The question was at which pressure the density of NiRuSi4 (R-3m) would reach 5.56 g/cm³, within 0.02 g/cm³, and we answered it with PET-OMat-S calculations in UPET 0.3.1. Only the settings 0, 2.5, 5 and 10 GPa are admissible for the calculations.

The first run, at 0 GPa, gave 5.25 g/cm³. Since pressure raises the density, and our value was too low, we went to 2.5 GPa next. It came out at 5.34 g/cm³. Joining the last two results with a straight line pointed to about 8.6 GPa for the target. The run at 10 GPa, the nearest available setting, gave 5.56 g/cm³. That was within the tolerance, so we stopped there.